## Finding the pressure that sets the volume per atom of Al4Ni2W3 (C222)

For Al4Ni2W3 (C222) we seek the pressure that brings its volume per atom to 14.06 Å³, allowing a tolerance of 0.03 Å³. The calculations are run with PBEsol in VASP. Runs are available at 0, 2.5, 5 and 7.5 GPa only, so the answer must be sought among these settings.

At 5 GPa the calculation gives 13.70 Å³. Our value is too low at this stage. Since pressure lowers the volume per atom, the next setting to try is 0 GPa, and it gives 14.05 Å³. This is within the tolerance, so the search stops here.